The question was at which biaxial strain in the (110) plane the band gap of Zn2SeS (P-4m2) comes to 1.41 eV, within 0.01 eV. We answered it with PBE calculations in VASP 6.6.1. Only the settings 0, +0.8, +1.6 and +2.4 % can be computed.

The starting point was 0 %, which gave 1.47 eV.

Starting at the limit of the range, the first run gave too high a value. The remaining settings all lie on one side of it. Of these, +0.8 % comes next. Its run gives 1.41 eV. This meets the tolerance. In total, the search required two runs.